**The volume per atom of PtIr6 (R-3m) as a function of strain along [0001] under uniaxial stress**

At which strain along [0001] under uniaxial stress does PtIr6 (R-3m) reach a volume per atom of 14.710 Å³, within 0.006 Å³? We answer this with PBE calculations in Quantum ESPRESSO. The available settings are -0.5, 0, +0.5 and +1 %, and runs are limited to these.

Starting at 0 %, the calculation yields 14.632 Å³. The value so far is too low. Since stretching a crystal usually gives it more volume, the next run uses +0.5 %, which gives 14.672 Å³. Drawing a straight line through the last two points puts the target near +0.97 %. We run the closest available setting, +1 %, and get 14.713 Å³. That is close enough to the target of 14.710 Å³, and the search stops here.